# Worked example: finding the share of O replaced by N at which LiVMnO4 (Cmcm) reaches a chosen maximum gap near the Fermi level

Here is a search problem. For LiVMnO4 (Cmcm), at which share of O replaced by N does the maximum gap near the Fermi level come to 1.347 eV within 0.040 eV? The runs use r2SCAN in VASP. The available settings are limited to 0, 4.17, 6.25 and 12.5 %.

Run one is at 4.17 % and yields 0.761 eV.
Since the result is too low and one point says nothing about the trend, we also try 12.5 %. This gives 0.464 eV.
We went the wrong way. Switching to 0 %, on the opposite side, gives 1.343 eV.
This meets the target of 1.347 eV within the tolerance, which took three runs in all.